The aim was a lattice parameter a of 3.5759 Å for TiCo2MoSi2 (Pmc2_1), to within 0.0040 Å, by adjusting the pressure. The calculations used PBEsol in GPAW. It should be said that the calculations are restricted to 0, 4, 8 and 16 GPa.

At 0 GPa, the calculation gives 3.5979 Å.

At this point the result is too high. It is known that pressure usually shortens the lattice parameters, so the search moves to 8 GPa. This gives 3.5570 Å.

Linearly, the target would be reached at about 4.3 GPa. The nearest setting available is 4 GPa, and it yields 3.5767 Å.

This lies within the tolerance, so the search ends here.